Using PBE in VASP, the volume per atom was calculated for one candidate at a time, to find which of 8 crystals of two elements reaches 25.1 Å³, within 0.7 Å³.

For each candidate the mean atomic mass is already known. It is listed here.

| candidate | structure | mean atomic mass (u) |
|---|---|---|
| SiO | P2_13 | 22.04 |
| NaS6 | Fm-3m | 30.76 |
| AlIn3 | I4/mmm | 92.86 |
| AlRu2 | rutile | 76.37 |
| Hg3P2 | R32 | 132.74 |
| CsZn2 | P6/mmm | 87.89 |
| GaOs4 | Pm-3m | 166.13 |
| SnO2 | Pa-3 | 50.24 |

Earlier data on crystals of two elements point the way here. Those with a higher mean atomic mass mostly show a larger volume per atom.

The search begins with NaS6, which gives 18.1 Å³. Below the target, so the search turns to a higher mean atomic mass. For AlRu2, with a mean atomic mass of 76.37 u, the result is 16.9 Å³. Here AlRu2 moved the result away from the target, against expectation from the rule of thumb. The mean atomic mass alone does not settle it, and we go on. Since the value is too low, the next candidate should have a higher mean atomic mass. That is Hg3P2, at 132.74 u, and it yields 31.7 Å³. Drawing a straight line through the two most recent results gives a mean atomic mass of roughly 107.60 u. Among those left, AlIn3 (92.86 u) is nearest, and its result is 25.0 Å³. This crystal meets the target of 25.1 Å³ and is the one we wanted. The search took four runs.